Calculations with LDA, run in SIESTA, are used here to find the biaxial strain in the (100) plane that brings the band gap of WMoSeS3 (Cm) to 0.730 eV within 0.004 eV. These values rest on structures that had already been relaxed with a different method, PBE+D3(BJ). Here the choice is restricted: a run can be set up at -3, -2, -1 and 0 %, but nowhere else.

The search opens at 0 %, with a result of 0.708 eV.

With the first run at a limit of the range and its value too low, the remaining candidates all lie on one side. Trying -2 % next gives 0.760 eV.

Going by a straight line through the last two runs, the target should be near -0.8 %. The nearest setting, -1 %, produces 0.732 eV.

That meets the target within the tolerance, so no further runs are needed.